What share of Se replaced by S brings the density of Sb2TeSe2 (R-3m) to 5.7 g/cm³? We accept anything within 0.1 g/cm³ and find it with PET-MAD-S 1.6+D3(BJ) calculations in UPET. The list of possible settings is short: 0, 25, 50, 75 and 100 %. Nothing outside that list can be run.

The first run is at 100 %, and it gives 5.4 g/cm³. Starting at the edge of the available settings gave a value below what we want. Nothing lies past that edge, so the search can only continue inward, with 75 %. That run gives 5.5 g/cm³. Putting a straight line through the last two results puts the target at roughly 25 %. The closest setting is 25 %, and there we get 5.9 g/cm³. The linear estimate from the last two runs is about 50 %. We take 50 %, the nearest setting we have, which gives 5.7 g/cm³. That is within the tolerance of the target, so the search ends here.

Here are all the runs described above, in the order they were made.

```
share replaced (%),density (g/cm³)
100,5.4
75,5.5
25,5.9
50,5.7
```